### Finding the share of Sr replaced by Ca at which SrSe (rock salt) reaches a target transverse speed of sound

Calculations with PBEsol in Quantum ESPRESSO determine at which share of Sr replaced by Ca the transverse speed of sound of SrSe (rock salt) reaches 2.99 km/s within 0.02 km/s. Runs exist for 0, 25, 75 and 100 % and for no other setting.

Starting at 0 %, the result is 2.51 km/s. The first run, at the limit of the available settings, gave too low a value. Only the settings on one side are left, and 75 % is tried next: 2.83 km/s.

Since the last step fell short, the run at 100 %, further in the same direction, follows and gives 2.98 km/s. This is within tolerance of the target, and the search ends.